Calculations at the PBE level with VASP were used to find the pressure for which the minimum direct gap of GaAs (wurtzite) equals 0.388 eV to within 0.010 eV. Only the settings 0, 0.5, 1 and 2 GPa could be sampled in the calculations.

The first calculation, performed at 0 GPa, yielded 0.168 eV. The first run was performed at an end of the range of settings and fell short of the target. The remaining candidates therefore lay on one side only, and the calculation was repeated with 0.5 GPa, giving 0.224 eV.

A straight line through the last two runs reaches the target at about 1.96 GPa. The nearest available setting, 2 GPa, gave 0.386 eV. Agreement within the tolerance was thereby reached after three runs, and the search was ended.